Target: maximum gap near the Fermi level of 4.664 eV (tolerance 0.200 eV). Candidates: 12 point defects in crystals that contain silicon. Method: PBE, the unnamed code, one candidate per run.

The table lists the distance to the site's neighbours of every candidate, taken from earlier calculations.

| candidate | crystal structure | defect | mean distance to neighbours (Å) |
|---|---|---|---|
| Cs3La3Si2I4 | Cc | Ca-doped, cell of 24 atoms | 3.03 |
| Si2N2O | Cmc2_1 | Ge-doped, cell of 40 atoms | 2.24 |
| SiS2 | – | Ga-doped, sheet, cell of 24 atoms | 2.31 |
| Si3Ge2 | C2/m | Sb-doped, cell of 40 atoms | 2.64 |
| Si4GeC5 | R3m | Sb-doped, cell of 40 atoms | 2.09 |
| ZrHfSiGeO8 | I-4 | Nb-doped, cell of 48 atoms | 2.19 |
| SiO2 | I-42d | F-doped, cell of 24 atoms | 1.87 |
| Y2Si2O7 | C2/m | 12.5% Ga | 1.84 |
| TiSiO4 | P2 | In-doped, cell of 36 atoms | 2.03 |
| HfSiO4 | I4_1/amd | As-doped, cell of 36 atoms | 2.14 |
| MgZnSiGeO6 | R3 | Ga-doped, cell of 40 atoms | 2.16 |
| Si3Ge5 | P3m1 | Ga-doped, cell of 72 atoms | 2.43 |

The choice of the next candidate follows a trend seen in earlier results for point defects in crystals that contain silicon: a larger distance to the site's neighbours mostly comes with a smaller maximum gap near the Fermi level.

For Ca-doped Cs3La3Si2I4, the first candidate, the calculation gives 0.566 eV.

The value is too low. As-doped HfSiO4, whose distance to the site's neighbours is smaller at 2.14 Å, is calculated next and gives 2.028 eV.

The result falls short of the target. The next choice, Y2Si2O7 with 12.5% Ga, has a smaller distance to the site's neighbours of 1.84 Å and gives 4.726 eV.

The crystal sought has been found, after three runs.